Using PET-OMAD-S in UPET 0.3.1, I looked for the pressure at which the lattice parameter c of Si3GeC2 (C222) equals 4.709 Å to within 0.005 Å. The settings available to me were limited to 0, 3, 6 and 9 GPa.

I began with 3 GPa, which gives 4.754 Å.

So far the value was too high. It is well established that pressure usually shortens the lattice parameters, so the next setting to try was 9 GPa, and it gave 4.700 Å.

The target lies between the results at 3 GPa and 9 GPa, so I tried 6 GPa, which lies between them. It gives 4.726 Å.

No available setting meets the target of 4.709 Å within the tolerance. It sits between the results for 6 GPa and 9 GPa, which are neighbours, and the nearer one is 9 GPa at 4.700 Å. Interpolating linearly between the two puts the target at about 8.0 GPa.